We look for the strain along [001] under uniaxial stress at which the density of Li2VCrO4 (C2/m) reaches 4.208 g/cm³, within 0.008 g/cm³, and answer this with PBE calculations in VASP 6.6.1. At present the workflow accepts just the settings -3, -1.5, 0, +1.5 and +3 %.

We start at 0 % and get 4.245 g/cm³. The current value is too high, and stretching a crystal usually lowers its density. The next run therefore uses +1.5 % and returns 4.206 g/cm³. The value is close enough to 4.208 g/cm³, so no further runs follow.